The question here is which of 10 crystals of space group R3m has a minimum direct gap of 1.44 eV, within 0.10 eV. I calculated the minimum direct gap for one candidate at a time with LDA in SIESTA. The structures used here had previously been relaxed with PBE.

Below, each candidate is listed with its mean atomic mass, which is already known.

\begin{tabular}{lr}
\hline
candidate & mean atomic mass (u) \\
\hline
AlBN2 & 16.5 \\
Ga2In3AsP4 & 68.3 \\
AlGa3InN5 & 42.1 \\
Si7SnC8 & 25.7 \\
HfSeS & 96.5 \\
AlGaSbP & 62.4 \\
Li2Zn2AsP & 41.8 \\
ZrC & 51.6 \\
GaAlN2 & 31.2 \\
B2SbAs & 54.6 \\
\hline
\end{tabular}

Earlier results for crystals of space group R3m show that those with a higher mean atomic mass mostly have a smaller minimum direct gap, and I used this to guide the choice. I began with GaAlN2, which gave 2.70 eV. As the result was above the target, the next candidate needed a higher mean atomic mass. B2SbAs, with 54.6 u, gave 1.37 eV. With this result inside the tolerance, this crystal is the one sought, found after two runs.